**Finding the right shear strain between [11-20] and [1-100] for a chosen mean nearest-neighbour distance in AlGaPN (P3m1)**

At which shear strain between [11-20] and [1-100] does the mean nearest-neighbour distance of AlGaPN (P3m1) reach 2.0764 Å, within 0.0004 Å? Calculations with PET-OMat-S in UPET can answer this. Runs were possible at a fixed set of settings only. These were 0, +1.5, +3 and +4.5 %.

The search begins at 0 %, with a result of 2.0824 Å.

A value that is too high at an end of the range leaves just one direction to go. So the search moves to +1.5 %. This run gives 2.0794 Å.

A straight line through the last two runs hits the target at about +3.0 %. The nearest available setting is +3 %. It gives 2.0764 Å.

This is close enough to the target of 2.0764 Å. The search stops after three runs.